## Finding the strain along [001] under uniaxial stress at which GaMo3 (Pm-3n) reaches a chosen uniaxial stress

For GaMo3 (Pm-3n), the question is what strain along [001] under uniaxial stress gives a uniaxial stress of 4.402 GPa, within 0.500 GPa. Runs at different settings were calculated in UPET 0.3.1 with PET-OMat-S. It should be kept in mind that runs are possible only at -1.5, -0.75, +0.75 and +1.5 %.

At -1.5 %, the first calculation gives -5.671 GPa.

At this stage the value is too low. Since more stretching needs more tensile stress, the search moved to -0.75 %, and the calculation there gave -2.729 GPa.

From the last two runs, a straight line would reach the target near +1.07 %. Since the nearest available setting is +0.75 %, the next run uses it and gives 2.433 GPa.

Following a straight line through the last two points, the target should be reached at about +1.32 %. At +1.5 %, the closest setting available, the result is 4.339 GPa.

This value is within the tolerance, so +1.5 % is the answer, with 4.339 GPa. In total, four runs were needed.